### Search over share of S replaced by Te for a target lattice parameter a in W2MoSe3S3 (single layer)

Calculations with r2SCAN in VASP 6.6.1 serve to locate the share of S replaced by Te at which W2MoSe3S3 (single layer) reaches a lattice parameter a of 3.430 Å, within 0.009 Å. The available settings were limited to 0, 33.3, 66.7 and 100 %.

At 33.3 %, the first run yields 3.311 Å. Since the value is below the target and a single run gives no direction, a second run follows at 0 %, giving 3.246 Å. From a linear estimate through the last two runs, the target lies near 94 %, so the next run is at 100 %, the closest setting available. It gives 3.431 Å. That result lies close enough to 3.430 Å, so no further run is needed.